Problem: find the biaxial strain in the (111) plane for which the volume per atom of Cs2AgBiCl6 (Fm-3m) is 32.27 Å³, within 0.07 Å³. Method: calculations with PBE, carried out in VASP 6.6.1. Runs are possible at -3.6, -2.4, -1.2 and 0 % and at no other setting.

Starting at 0 %, we obtain 32.76 Å³. It is known that stretching a crystal usually gives it more volume. Since the value so far is too high, this points the search toward -2.4 %, and that setting gives 32.06 Å³. A straight line through the last two runs reaches the target at about -1.7 %. The nearest available setting is -1.2 %, which gives 32.41 Å³. No setting meets the target. The target of 32.27 Å³ falls between the results for -2.4 % and -1.2 %, two neighbouring settings, yet both miss it by more than the tolerance. The nearest result comes from -1.2 %, at 32.41 Å³, and a straight line between the two gives roughly -1.7 %.

The runs described so far are summarised in the following table, in the order they were made.

\begin{tabular}{lr}
\hline
strain (\%) & volume per atom (Å³) \\
\hline
0 & 32.76 \\
-2.4 & 32.06 \\
-1.2 & 32.41 \\
\hline
\end{tabular}